## Looking through crystals that contain manganese for a given density

The question is which of 11 crystals that contain manganese has a density of 17.9 g/cm³, within 0.3 g/cm³. I calculated the density for one candidate at a time, with WC in GPAW.

This table lists the known mean atomic mass of every candidate.

| candidate | structure | mean atomic mass (u) |
|---|---|---|
| MnAg3 | Cu3Au type | 95 |
| MnAu3 | Cu3Au type | 161 |
| MnGaPt2 | Heusler | 129 |
| MnNi2Sn | Heusler | 73 |
| MnInNi2 | Heusler | 72 |
| Mn3Ge | Cu3Au type | 59 |
| MnPtSn | half-Heusler | 123 |
| MnPt3 | Cu3Au type | 160 |
| MnCo2Ge | Heusler | 61 |
| MnS | Cmc2_1 | 43 |
| MnCu3 | Cu3Au type | 61 |

Earlier results tell us something about crystals that contain manganese. When the mean atomic mass is higher, the density is mostly higher too. I relied on that.

I started with MnCo2Ge, which gives 8.9 g/cm³. This falls short. MnPt3 has a higher mean atomic mass, 160 u, so I tried it next. It gives 18.1 g/cm³. This is the one. The search among the crystals stops here.